In2NiAg (P3m1): matching a target lattice parameter c by varying the pressure

The task was to set the pressure so that In2NiAg (P3m1) had a lattice parameter c of 8.68 Å, within 0.01 Å. Calculations with r2SCAN in VASP answered it. Runs were possible only at 0, 4, 8, 12 and 16 GPa.

We started at 12 GPa. The result was 8.57 Å. The current value was too low. The next step followed from the fact that pressure usually shortens the lattice parameters. We chose 8 GPa. It gave 8.60 Å. A linear estimate put the target at about -2.7 GPa. The next run used 0 GPa, the nearest setting. Result: 8.69 Å. This was within the tolerance. The search stopped.

The table below lists all runs in the order they were made.

```
pressure (GPa)  c (Å)
12               8.57
8                8.60
0                8.69
```